For HfTaGeO6 (Imm2), the question is which pressure gives a lattice parameter a of 3.4633 Å within 0.0040 Å. Each run is a PBEsol calculation in VASP. The answer is limited to the computed settings, which are 0, 5, 10 and 15 GPa.

A first calculation at 0 GPa yields 3.5111 Å.

The value so far is too high. Since pressure usually shortens the lattice parameters, the next run uses 10 GPa, which gives 3.4708 Å.

The last step went the right way but not far enough, so 15 GPa is next. It gives 3.4529 Å.

The target of 3.4633 Å lies between the results for 10 GPa and 15 GPa, which are neighbouring settings, but neither result is within the tolerance. The closest is 10 GPa, with 3.4708 Å. A straight line between the two results reaches the target at about 12.1 GPa.